The search covers 14 crystals of space group R-3m. Target: a minimum direct gap of 7.424 eV, within 0.300 eV. Each run is one r2SCAN+rVV10 calculation in VASP for one candidate. The table lists the formation energy for each candidate. These values come from earlier calculations.

```
candidate,formation energy (eV/atom)
Sb2Te2Se,-0.200
GeBi2Sb2I2,-0.212
As2Te2Se,-0.049
AlSiSe,-0.573
GeSb2Te4,0.025
KHF2,-2.438
NaTlS2,-0.746
LiHF2,-2.505
La2GeI2,-1.656
LiYSe2,-1.977
NaTlSe2,-0.661
Sc2Te2Se,-1.555
SnPbI4,-0.900
ScInN2,-1.135
```

For crystals of space group R-3m, a higher formation energy mostly means a smaller minimum direct gap. We use this to choose the next candidate.

For Sc2Te2Se, the first candidate, the minimum direct gap is 1.296 eV.

Below the target. Next candidate: LiHF2, with a lower formation energy of -2.505 eV/atom. Result: 9.334 eV.

A straight line through the last two results reaches the target at a formation energy near -2.279 eV/atom. The closest candidate still left is KHF2 (-2.438 eV/atom), which gives 7.417 eV.

So the search ends with this crystal, close enough to 7.424 eV.